My aim was to find the strain along [0001] under uniaxial stress for which the volume per atom of GaN (wurtzite) comes to 11.136 Å³ with an accuracy of 0.010 Å³. I did this with PBEsol in Quantum ESPRESSO 7.5. Runs were possible only at -3.6, -2.4, -1.2 and 0 %, so I had to choose from these values.

I started at -2.4 % and got 11.215 Å³. The value so far was too high. Since stretching a crystal usually gives it more volume, I moved to -3.6 %, which gave 11.142 Å³. The result is within the tolerance, which ended the search after two runs.